This entry tracks a search over strain along [1-100] under uniaxial stress for Mn3Ir (P6_3/mmc). The target is a density of 13.26 g/cm³ within 0.01 g/cm³, and each run uses PET-OMAD-S in UPET 0.3.1. Only -2.25, -1.5, -0.75 and 0 % are available as settings for the runs.

The search starts at 0 %, which gives 13.18 g/cm³.

Current result is too low, and stretching a crystal usually lowers its density. That points to −0.75 %, which comes out at 13.22 g/cm³.

A straight line through the last two runs reaches the target near −1.50 %. The nearest available setting is −1.5 %, which gives 13.26 g/cm³.

That is within tolerance, so the search stops here.